The question is which of 11 films with (100) faces that contain sulfur has a work function of 5.047 eV, within 0.050 eV. The work function is calculated with PBE in VASP 6.6.1, one candidate at a time.

The following table collects the mean nearest-neighbour distance of each candidate from earlier calculations.

```
candidate         crystal structure                    film  mean nearest-neighbour distance (Å)
TiTaS2(100)                    Imm2                   9.8 Å                               2.4703
Ir3Te4S2(100)                     –  10 Å, S at the surface                               2.5170
MoSO(100)                      Cmmm                  10.4 Å                               2.0712
ZrSiS(100)                   P4/nmm                  16.0 Å                               2.5822
V3Mn3S2O10(100)                   –  10 Å, S at the surface                               1.9215
Pd4S(100)                   P-42_1c                   5.2 Å                               2.2927
CoSbS(100)                   Pmn2_1                   7.3 Å                               2.2441
CoAuAs2S2(100)                 P2_1                  11.8 Å                               2.3412
Nb3W3S2O10(100)                   –  11 Å, S at the surface                               2.0468
Pd3Pt3Te2S4(100)                  –  9 Å, Te at the surface                               2.3661
BaNiS2(100)                  P4/nmm                   8.8 Å                               2.4618
```

Within films with (100) faces that contain sulfur, those with a larger mean nearest-neighbour distance have mostly shown a smaller work function in earlier results, and the selection follows this rule.

Calculation starts with Pd3Pt3Te2S4(100), whose work function comes out at 4.753 eV. With the result below the target, the search moves to a smaller mean nearest-neighbour distance and takes Pd4S(100) (2.2927 Å), which gives 5.068 eV. This is the crystal that matches 5.047 eV, found after two runs.